## Control of the biaxial strain in the (0001) plane to set the volume per atom of GaBSbAs (R3m)

The target is a volume per atom of 20.78 Å³ ± 0.04 Å³ for GaBSbAs (R3m). The biaxial strain in the (0001) plane is varied and each setting is evaluated with r2SCAN in VASP. Calculations are available only at the following settings: 0, +0.8, +1.6 and +2.4 %.

The first run, at 0 %, gives 20.52 Å³. The current value is too low. Since stretching a crystal usually gives it more volume, the next run uses +0.8 % and gives 20.80 Å³. With this result inside the tolerance, the search concludes after two runs. An interpolated value of about +0.743 % corresponds to exactly 20.78 Å³.